At which share of Al replaced by In does the shear modulus of AlP (zinc blende) reach 28.80 GPa, within 0.60 GPa? Runs with GFN1-xTB in tblite 0.8.0 answer this. Only the settings 0, 25, 50 and 100 % are available for calculation, and no values in between can be run.

First, 100 %: the run gives 24.67 GPa. The first run used the setting at one end of the range, and its result was too low. Only settings on one side remain, so the next run used 25 %, which gave 29.83 GPa. A linear estimate puts the target at roughly 40 %, so the next run is at 50 %, the closest setting. It gives 28.43 GPa. That result is within the tolerance, and the search stops after three runs.